Among 14 crystals that contain lithium, the aim is to find a crystal with a density of 7.384 g/cm³, within 0.200 g/cm³. Each candidate is calculated in turn, using PBE in GPAW 26.7.0.

Already known for every candidate, the mean atomic mass is given in the following table.

| candidate | structure | mean atomic mass (u) |
|---|---|---|
| SrLi4 | P6_3/mmc | 23.08 |
| LiZn2Tl | I4/mmm | 85.52 |
| LiTl2Bi3Se6 | C2/m | 126.37 |
| NaLiTaNbS6 | R3 | 49.61 |
| LiSbTeSe | P3m1 | 83.82 |
| Li2P3 | C2/m | 21.36 |
| Li2ZrTi | Imma | 38.24 |
| Li6FeCl8 | Fm-3m | 25.41 |
| Li2O | antifluorite | 9.96 |
| Li3Pt3Sn2 | Pmm2 | 105.44 |
| LiMg2Pd | Heusler | 40.49 |
| LiCu2 | P6/mmm | 44.68 |
| Li3Bi | P6_3/mmc | 57.45 |
| LiHgSn | P6_3/mmc | 108.75 |

Since, among crystals that contain lithium, the density has mostly been higher where the mean atomic mass is higher, the workflow takes this into account when choosing the next candidate.

1. The first candidate is Li6FeCl8, whose density comes out as 2.300 g/cm³.
2. Since the result lies below the target, a crystal with a higher mean atomic mass is taken next: LiSbTeSe, at 83.82 u, which gives 5.323 g/cm³.
3. The linear estimate from the last two results is a mean atomic mass of about 123.64 u. Among those left, LiTl2Bi3Se6 lies closest (126.37 u) and gives 7.270 g/cm³.

This crystal is therefore the one the search was looking for, and the search ends after three runs.